# Which share of Si replaced by Ga gives Si6GeC5 (Cm) the wanted lattice parameter a

I want to know at which share of Si replaced by Ga the lattice parameter a of Si6GeC5 (Cm) reaches 10.878 Å, within 0.005 Å. I answer this with PET-MAD-S 1.6 calculations in UPET. The available runs cover 0, 5.56, 8.33 and 16.67 % and nothing in between.

My first calculation is at 8.33 %. It gives 10.826 Å. That is too low, and one run does not tell me which way to go, so I try 0 % next. It gives 10.771 Å. The linear estimate from the last two points is 16.2 %. I take 16.67 % as the nearest available setting. It gives 10.879 Å. This result meets the target within the tolerance, and three runs were enough.

The table below gives every run, in the order in which I ran them.

```
share replaced (%)   a (Å)
8.33                10.826
0                   10.771
16.67               10.879
```